Here 13 crystals of space group P4mm are searched for a formation energy of -2.599 eV/atom, within 0.100 eV/atom, with one candidate at a time calculated by MACE-MPA-0 in MACE 0.3.16.

The mean nearest-neighbour distance of each candidate is known from earlier calculations and is listed below.

```
candidate,mean nearest-neighbour distance (Å)
Ti3CoRuMo,2.6490
Fe3Cu5,2.5360
Hf2Si2SeS,2.6414
Ba2ZrTiO6,2.2008
Fe2Co2Ni3Pt,2.5238
HfTiCN,2.1834
Al2NiCu2Ag,2.5451
W2Si3Ge,2.6069
Zr2HfVN4,2.1692
Mn2Fe3Ni4Pd,2.5385
K2TaNbO6,2.1280
Al2CuRu,2.5707
KNbO3,2.1162
```

Earlier results for crystals of space group P4mm show that those with a larger mean nearest-neighbour distance mostly have a higher formation energy, which guides the choice among these candidates.

For Mn2Fe3Ni4Pd, the first candidate, the result is -0.019 eV/atom. Next, because the value is too high, comes KNbO3, whose mean nearest-neighbour distance of 2.1162 Å is smaller. Its result is -2.601 eV/atom. Since this is within the tolerance of the target value, this crystal is the one that was looked for, found after two runs.